## Adjusting pressure to reach a specified band gap in Zn2SeS (P3m1)

Target: a band gap of 1.45 eV (tolerance 0.01 eV) for Zn2SeS (P3m1), to be reached by adjusting the pressure. Method PBEsol, code GPAW 26.7.0. The available settings are 0, 1, 2 and 3 GPa, and runs at any other setting are not possible.

The first run, at 2 GPa, gives 1.51 eV. Since one run cannot show the direction, and the value is above the target, the next run is at 0 GPa. It yields 1.41 eV. From the last two runs, a linear estimate gives roughly 0.8 GPa. The closest setting that can be used is 1 GPa. It yields 1.46 eV. That meets the target of 1.45 eV. Search complete.

All runs from the text above, in order of execution, are collected in the table below.

```
pressure (GPa)	band gap (eV)
2	1.51
0	1.41
1	1.46
```